Finding the share of Ti replaced by V at which TiB2 (P6/mmm) reaches a chosen bulk modulus

The task is to find the share of Ti replaced by V at which TiB2 (P6/mmm) has a bulk modulus of 266 GPa, allowing a deviation of 2 GPa. To do so, we perform calculations with PBEsol in Quantum ESPRESSO. The available settings are limited to 0, 33.3, 66.7 and 100 %, and the answer must be sought among these.

Our starting point is 100 %, which gives 300 GPa. Since the first run sat at the edge of the available settings and its value was too high, the remaining settings all lie on one side. Of these, 66.7 % is tried next and gives 287 GPa. A linear estimate from the last two runs places the target near 13 %. The closest setting we can use is 0 %, and there the result is 266 GPa. With this result the target is met within the tolerance. In total the search required three runs.